### Finding the share of P replaced by As that gives GaAlP2 (P-4m2) a desired volume per atom

We want to find the share of P replaced by As at which GaAlP2 (P-4m2) has a volume per atom of 20.9 Å³, to within 0.1 Å³, using SevenNet-0 calculations in SevenNet. Calculations are available only at the following settings: 0, 25, 50, 75 and 100 %.

Starting at 50 %, the result is 22.2 Å³.
The value is too high, and the direction to move is not yet known, so a second run follows at 75 %. It yields 22.9 Å³.
Following a straight line through the previous two results leads to about 4 %, so the next run is at 0 %. It gives 20.9 Å³.
The result lies within the tolerance of the target value, so no further runs are needed.